Searching crystals of three elements for a wanted volume per atom

Among 10 crystals of three elements, we look for a volume per atom of 10.2 Å³. A deviation of up to 0.6 Å³ is accepted. Candidates are calculated one by one with PBE+U, using VASP.

The mean atomic mass is already known for each candidate. The table lists it.

| candidate | structure | mean atomic mass (u) |
|---|---|---|
| EuZnPd | Pnma | 107.92 |
| In2Co2O5 | P6_3/mmc | 47.50 |
| Eu13Mn4Hg7 | R3m | 149.97 |
| Li2CrO3 | C2/c | 18.98 |
| Eu2Pd2Sn | P4/mbm | 127.09 |
| Gd2W3Si4 | P2_1/c | 108.71 |
| Mn2Re2O7 | I4_1/amd | 54.03 |
| V2WO8 | Cm | 37.61 |
| Gd2CO5 | Cmcm | 50.81 |
| Li3FeF6 | R-3 | 19.07 |

Earlier results for crystals of three elements show that a higher mean atomic mass mostly goes with a larger volume per atom. This guides the choice. We calculate In2Co2O5 first. It gives 13.4 Å³. Since the result is too high, we choose a crystal with a lower mean atomic mass. This is Li3FeF6, at 19.07 u. Its result is 10.9 Å³. Too high. We move to a lower mean atomic mass and pick Li2CrO3, whose mean atomic mass is 18.98 u. This gives 10.3 Å³. The target of 10.2 Å³ is met by Li2CrO3, with 10.3 Å³.